## Screening crystals of space group P4mm by transverse speed of sound

The target is a transverse speed of sound of 4.31 km/s, with a tolerance of 0.08 km/s. We compute candidates from 12 crystals of space group P4mm one after the other, using PET-OMAD-S in UPET.

For each candidate, the mean nearest-neighbour distance is known from earlier calculations. The table lists these values.

```
candidate,mean nearest-neighbour distance (Å)
Ca2LaPC,2.48
Hf3WCN3,2.18
TiAlAg2,2.78
CuRuMo2,2.61
Hf2Nb2CN3,2.17
Zr2Nb2CN3,2.19
Al3PtRhIr,2.59
Ti3Ta2Al11,2.75
Al3CoNiRu,2.49
InAuSn2,3.05
TaVSi2As2,2.55
Ti2Nb2CN3,2.11
```

Among crystals of space group P4mm, a larger mean nearest-neighbour distance has mostly gone together with a lower transverse speed of sound in earlier results, and the search makes use of this. The first candidate is Al3PtRhIr, and its transverse speed of sound comes out as 2.54 km/s. The result lies below the target. We move to a smaller mean nearest-neighbour distance and choose Ti2Nb2CN3 (2.11 Å), which yields 4.82 km/s. Drawing a straight line through the last two results, we expect the target at a mean nearest-neighbour distance of about 2.22 Å. The nearest candidate left is Zr2Nb2CN3 (2.19 Å), which yields 4.32 km/s. This crystal is the one the search looks for, and the search ends after three runs.